This part records a search among 11 crystals of space group P6_3mc for an elastic constant C33 of 198.09 GPa, within 20.00 GPa. Each candidate was calculated on its own with PET-OMat-S in UPET 0.3.1. Earlier calculations give the mean nearest-neighbour distance for all candidates. I list them below.

| candidate | mean nearest-neighbour distance (Å) |
|---|---|
| TiGeC2 | 2.019 |
| ScAlAu | 2.720 |
| In5C3N | 2.218 |
| Ga2InAs3 | 2.525 |
| LiCdSb | 2.893 |
| TaNbCN | 2.200 |
| TaNiGe | 2.488 |
| ReBC | 1.904 |
| Cs6ZnSe4 | 3.149 |
| TiNbC2 | 2.103 |
| GeSn3C2 | 2.290 |

For crystals of space group P6_3mc, the earlier data suggest a pattern: the mean nearest-neighbour distance and the elastic constant C33 mostly move in opposite directions. So when I needed a lower elastic constant C33, I looked at candidates with a larger mean nearest-neighbour distance. The first candidate was ScAlAu. Its elastic constant C33 came out as 85.92 GPa. Since the result was too low, the next candidate needed a smaller mean nearest-neighbour distance. I chose TaNiGe, with 2.488 Å, and got 283.33 GPa. A straight line through the last two results puts the target at a mean nearest-neighbour distance of about 2.588 Å. Of the candidates left, Ga2InAs3 comes nearest with 2.525 Å, and it gave 119.62 GPa. After three runs, I stopped the search without a match. Judging from the results so far and the rule that guided the search, the wanted crystal should have a mean nearest-neighbour distance between 2.488 Å and 2.525 Å, but none of the untried candidates lies in that range. The closest result was that of Ga2InAs3, at 119.62 GPa.